Finding a crystal with a given maximum zone-centre phonon frequency without LO shift among crystals that contain gallium

Among 11 crystals that contain gallium, we looked for a crystal whose maximum zone-centre phonon frequency without LO shift came to 704.45 cm⁻¹, to within 20.00 cm⁻¹, running r2SCAN in VASP 6.6.1 for one candidate at a time. The table below gave the volume per atom for every candidate, taken from earlier calculations.

```
candidate          volume per atom (Å³)
Ga2InSbP2 (P3m1)                  24.83
GaIn2P3 (Imm2)                    23.78
Al3Ga2InP6 (P31m)                 21.20
Al3GaSb2As2 (Pm)                  26.04
Al2GaN3 (P4/nmm)                   8.63
AlGaIn2AsP3 (Cm)                  23.51
Ga4Sb2AsP (I-4)                   24.87
AlGa2Au3O6 (C2/m)                 11.76
GaSnPbH (P3m1)                    21.45
GaBAsP (R3m)                      16.96
Ga2Cu (P4/mmm)                    15.20
```

Earlier work on crystals that contain gallium had shown that a larger volume per atom mostly meant a lower maximum zone-centre phonon frequency without LO shift, so we chose accordingly.

First up was Al2GaN3. Its maximum zone-centre phonon frequency without LO shift was 830.32 cm⁻¹.

Since the result was above the target, we moved to a larger volume per atom and took Ga2Cu (15.20 Å³), which gave 246.81 cm⁻¹.

A straight line through the last two results put the target at a volume per atom of about 10.05 Å³. Of the crystals left, AlGa2Au3O6 came nearest, with 11.76 Å³, and it gave 692.12 cm⁻¹.

So this crystal was the one, and the search ended.